At which biaxial strain in the (0001) plane does the minimum direct gap of GaAlN2 (P3m1) reach 2.624 eV, within 0.010 eV? Runs with revPBE+D3(BJ) in Quantum ESPRESSO 7.5 answer this. Geometries come from a prior relaxation with PBEsol. Only the settings 0, +0.8, +1.6 and +2.4 % are available for calculation, and no values in between can be run.

The first run, at 0 %, gives 2.853 eV. The search began at the limit of the available settings, and the result there was too high. With only one direction left open, the next run took +0.8 % and returned 2.820 eV. That moved toward the target without reaching it, so the search goes on to +1.6 %, which gives 2.757 eV. Right direction, too small a step. The next run, at +2.4 %, gives 2.626 eV. This meets the target. The answer is +2.4 %, with 2.626 eV, found in four runs.

For reference, the runs described so far are listed below in the order of their execution.

| strain (%) | minimum direct gap (eV) |
|---|---|
| 0 | 2.853 |
| 0.8 | 2.820 |
| 1.6 | 2.757 |
| 2.4 | 2.626 |